**A crystal with a set density of states near the Fermi level among crystals that contain niobium**

Which of 14 crystals that contain niobium has a density of states near the Fermi level of 0.87 states/eV per atom, within 0.03 states/eV per atom? The density of states near the Fermi level is calculated with PBEsol in VASP 6.6.1, one candidate at a time.

The table lists the mean nearest-neighbour distance for each candidate, taken from earlier calculations.

| candidate | mean nearest-neighbour distance (Å) |
|---|---|
| Ti2NbN3 (P-3m1) | 2.12 |
| NbMoSi4 (C2/m) | 2.62 |
| Ta4NbN5 (P-6m2) | 2.22 |
| HfNbCrN3 (P3m1) | 2.14 |
| Nb3NiSi4 (Pm) | 2.41 |
| LiNb (CsCl type) | 2.68 |
| Nb3Ge (Cu3Au type) | 2.87 |
| NbMo (Cmmm) | 2.75 |
| Nb2VN3 (P-6m2) | 2.15 |
| HfTa2NbC4 (Pmm2) | 2.23 |
| Zr2Hf2NbN5 (Cm) | 2.22 |
| Ta2Nb3C5 (Immm) | 2.22 |
| TiNbN2 (R3m) | 1.98 |
| NbIr (P4/mmm) | 2.78 |

Earlier results for crystals that contain niobium show that a larger mean nearest-neighbour distance mostly goes with a higher density of states near the Fermi level. This guides the choice.

The first candidate is Zr2Hf2NbN5, with a density of states near the Fermi level of 0.27 states/eV per atom.

Below the target. Next is Nb3Ge, whose mean nearest-neighbour distance is larger at 2.87 Å, giving 0.89 states/eV per atom.

This crystal is the one sought, and the search ends.